# Adjusting biaxial strain in the (0001) plane to reach a given minimum direct gap in Se (P3_121)

For Se (P3_121), the biaxial strain in the (0001) plane giving a minimum direct gap of 0.20 eV, within 0.02 eV, is located through LDA calculations in Elk. Before the calculations, each structure was relaxed with PBE+D3(BJ). The available settings are limited to -2, -1, 0, +1 and +2 %. No other values can be run.

At 0 %, the result is 0.42 eV. Above target, direction unknown. Next run at -2 %: 0.20 eV. At -2 %, with 0.20 eV, the target of 0.20 eV is met. The search took two runs.